**A crystal with the target mean nearest-neighbour distance among crystals of space group Pm**

I want to find which of 15 crystals of space group Pm has a mean nearest-neighbour distance of 2.1137 Å, within 0.0300 Å. I calculate the mean nearest-neighbour distance one candidate at a time with r2SCAN in VASP 6.6.1.

The mean atomic mass is already known for every candidate and is listed below.

| candidate | mean atomic mass (u) |
|---|---|
| HfTiSiGe | 81.77 |
| Al3InPN3 | 33.60 |
| NaLiH2S2 | 16.01 |
| HfSi2SnO8 | 40.11 |
| Si4Ge11Sn | 64.37 |
| Mg3Zn3TeSe3S2 | 58.14 |
| SiGe2Sn4Pb | 106.92 |
| FeCoNi2 | 58.04 |
| Al2GaIn3As6 | 76.47 |
| HfTi2NbSi8 | 49.32 |
| AlGa3PN3 | 38.64 |
| Al2GaIn5Sb2N6 | 64.08 |
| Al2Ni2CuAg5 | 77.42 |
| Al2Ga2SbAs3 | 67.49 |
| YScAlInN4 | 41.46 |

The choice is guided by earlier results for crystals of space group Pm, where a higher mean atomic mass has mostly come with a larger mean nearest-neighbour distance.

For HfTi2NbSi8, the first candidate, I get 2.5124 Å.

To bring the value down I go to a lower mean atomic mass: NaLiH2S2 at 16.01 u gives 1.7687 Å.

Going by a straight line through the last two results, the target lies near a mean atomic mass of 31.46 u. The closest remaining candidate is Al3InPN3, at 33.60 u, which gives 1.9675 Å.

The last two results define a straight line that reaches the target at a mean atomic mass of about 46.54 u. Of the candidates not yet calculated, YScAlInN4 (41.46 u) is closest, and its result is 2.0970 Å.

That matches the target of 2.1137 Å, so the search ends here after four runs.